The task is to pick out, from 13 crystals that contain zinc, one that has a band gap of 4.452 eV within 0.200 eV. We calculate the band gap for a single candidate at a time with B3LYP, run in VASP. The geometry of each crystal was taken from a previous relaxation, which used PBEsol as its method.

To guide the search, we use the mean atomic mass, which is already known for every candidate and is listed in the following table.

| candidate | structure | mean atomic mass (u) |
|---|---|---|
| ZnSiN2 | Pna2_1 | 30 |
| ZnCdO2 | Pmc2_1 | 52 |
| Zn2BeS3 | P3m1 | 39 |
| CsZnCl3 | R-3m | 61 |
| ZnSe | wurtzite | 72 |
| ZnHg2Te3 | P3m1 | 142 |
| Zn2SeS | R3m | 60 |
| MgZnSi2N4 | Pc | 25 |
| Zn2Hg2Te2SeS | P3m1 | 112 |
| V2ZnO6 | C2/m | 29 |
| InGaZnO4 | R3m | 45 |
| ZnHgTeSe | R3m | 118 |
| ZnPtF6 | R-3 | 47 |

Earlier results for crystals that contain zinc show that those with a higher mean atomic mass mostly have a smaller band gap, and we can use this to guide our choice. A first calculation for Zn2Hg2Te2SeS gives 0.912 eV. To bring the value up toward the target, we pick a crystal with a lower mean atomic mass, namely Zn2BeS3 with 39 u. It yields 4.511 eV. With this result we have found the crystal we were after, and no further calculations are needed. In total, the search for 4.452 eV took two runs.